Among 11 crystals of three elements, one with a volume per atom of 21.174 Å³ within 0.700 Å³ is sought. MACE-MPA-0 calculations in MACE, one candidate at a time. Each candidate with its mean atomic mass, known beforehand:

```
candidate,mean atomic mass (u)
In3Au5Se4 (C2/m),137.1
Al5GaP6 (P31m),32.5
TiCrO4 (Pmn2_1),27.3
AlCo2Cu (P-6m2),52.1
TiAlW (P-6m2),86.2
LiTiO2 (I4_1/amd),21.7
ZnCoTe2 (R3m),94.9
Na3LiI4 (P-43m),72.9
YNiSb (half-Heusler),89.8
Zn8Ag7Au (Pm-3m),92.2
ZrTaC2 (P4/mmm),74.0
```

Among crystals of three elements, those with a higher mean atomic mass have mostly had a larger volume per atom in earlier results, which guides the search. The first candidate, AlCo2Cu, gives 11.739 Å³. Since the result falls short, the next pick has a higher mean atomic mass: TiAlW at 86.2 u, yielding 15.771 Å³. A straight line through the last two results gives a mean atomic mass of about 131.9 u. The nearest candidate left, In3Au5Se4 with 137.1 u, gives 27.857 Å³. The result is too high, which points to a lower mean atomic mass. The next candidate is therefore ZnCoTe2, with a mean atomic mass of 94.9 u, and it gives 26.609 Å³. The value is above the target, so the next candidate has a lower mean atomic mass. This is YNiSb (89.8 u), which gives 21.631 Å³. Close enough to 21.174 Å³, so this is the crystal sought.